Screening crystals of the CsCl type that contain silver for a target density of states near the Fermi level

The search covers 8 crystals of the CsCl type that contain silver. The target is a density of states near the Fermi level of 0.28 states/eV per atom with a tolerance of 0.03 states/eV per atom, and each candidate is calculated singly with LDA in VASP. The volume per atom of every candidate is known from earlier calculations. The following table collects these values.

| candidate | volume per atom (Å³) |
|---|---|
| LiAg | 14.2 |
| CdAg | 17.5 |
| ScAg | 18.6 |
| ZnAg | 14.6 |
| MgAg | 17.0 |
| LaAg | 25.5 |
| MnAg | 14.9 |
| YAg | 22.2 |

Earlier work on crystals of the CsCl type that contain silver links the volume per atom to the density of states near the Fermi level. Where the volume per atom is larger, the density of states near the Fermi level is mostly higher as well. This guides the selection.

The search starts with MnAg, which gives 0.91 states/eV per atom.

The result is above the target. Moving to a smaller volume per atom leads to LiAg, whose volume per atom is 14.2 Å³. The calculation gives 0.30 states/eV per atom.

This crystal is therefore the one sought, and the search ends.